Picking one of the crystals that contain sulfur by its density

Among 15 crystals that contain sulfur, find one with a density of 6.0 g/cm³ (tolerance 0.1 g/cm³). Calculations: rVV10 in the unnamed plane-wave code, one candidate per run. Each candidate's mean atomic mass is known in advance:

| candidate | structure | mean atomic mass (u) |
|---|---|---|
| Ti4Te3Se4S | Pm | 76.9 |
| PtSnSe2S2 | C2/m | 89.3 |
| Bi2TeS2 | R-3m | 121.9 |
| WSnTeS3 | P2_1/m | 87.7 |
| VMnP2S6 | C2 | 36.0 |
| Ga4SeS3 | Cm | 56.8 |
| Zr3WSe6S2 | P3m1 | 83.0 |
| PtMoS4 | P-6m2 | 69.9 |
| Al4TeSeS2 | P3m1 | 47.3 |
| In2SiS3 | P-1 | 59.0 |
| VMoS4 | C2/m | 45.9 |
| MgCdS2 | P-6m2 | 50.2 |
| NbMoS4 | Cm | 52.8 |
| Zr3Se5S | R3 | 77.8 |
| TiSnPb2S6 | Pmm2 | 77.3 |

Earlier results for crystals that contain sulfur show that a higher mean atomic mass mostly goes with a higher density, which guides the choice here.

The first candidate is Zr3Se5S, with a density of 5.0 g/cm³. Too low. A higher mean atomic mass should help, so the next candidate is WSnTeS3, with a mean atomic mass of 87.7 u. It gives 6.0 g/cm³. So this one matches 6.0 g/cm³, and the search ends here.